For Mg2AsCl (P3m1), the biaxial strain in the (0001) plane is adjusted until the calculated minimum direct gap lies within 0.020 eV of 1.877 eV. All runs use G0W0@LDA in ABINIT 10.8.3. Before the calculations reported here, each structure was relaxed using PBEsol. The set of permitted settings is restricted to -2.4, -1.2, 0, +1.2 and +2.4 %.

At 0 % the calculation yields 1.972 eV.

The value is above the target. To find which way the setting must move, a second run is made at +2.4 %, which gives 2.090 eV.

A straight line through the last two runs reaches the target at about −1.9 %. The nearest available setting is −2.4 %, which gives 1.736 eV.

Since the target is bracketed by the runs at −2.4 % and 0 %, an intermediate setting, −1.2 %, is tried next. It gives 1.870 eV.

With this result the target of 1.877 eV is reached within the tolerance, and the search stops.

A complete record of the runs, in the order carried out, is given below.

| strain (%) | minimum direct gap (eV) |
|---|---|
| 0 | 1.972 |
| 2.4 | 2.090 |
| −2.4 | 1.736 |
| −1.2 | 1.870 |